Selecting from crystals that contain aluminium by their mean nearest-neighbour distances

Among 13 crystals that contain aluminium, the task is to identify a crystal whose mean nearest-neighbour distance equals 2.6651 Å within 0.0300 Å. Each candidate in turn is calculated with PBE+D3(BJ) in CP2K. The table below lists the candidates together with their mean atomic mass, which is already known.

| candidate | structure | mean atomic mass (u) |
|---|---|---|
| Al3In2As4N | Cm | 62.43 |
| ZnAlCuBi2 | Pmmm | 114.77 |
| Al3InSb4 | Pmm2 | 85.35 |
| Al2GaP3 | P3m1 | 36.10 |
| GaAlAs2 | P-4m2 | 61.64 |
| AlInB2Sb4 | P-4m2 | 81.31 |
| AlP | zinc blende | 28.98 |
| Al3GaC2O2 | Pm | 25.84 |
| LaAlO3 | R-3c | 42.78 |
| AlAgPbAs2 | Pmmm | 98.38 |
| Al2GaInSb2As2 | Fmm2 | 78.98 |
| GaAlSb2 | R-3m | 85.06 |
| NaAlGa | P4/nmm | 39.90 |

Earlier results suggest a useful rule for crystals that contain aluminium: where the mean atomic mass is higher, the mean nearest-neighbour distance is mostly larger as well. The search followed this rule in choosing candidates.

For GaAlAs2, the first candidate, the mean nearest-neighbour distance is 2.4575 Å. This is too low, so a crystal with a higher mean atomic mass is tried next: AlInB2Sb4, whose mean atomic mass is 81.31 u. It gives 2.4515 Å. With AlInB2Sb4, the result moved in the direction opposite to the one suggested by the mean atomic mass. The rule of thumb is thus only approximate, and the search proceeds. With the result too low, AlAgPbAs2 is chosen next for its higher mean atomic mass of 98.38 u. It gives 2.6770 Å. This value meets the target within the tolerance, so this crystal is the one being looked for.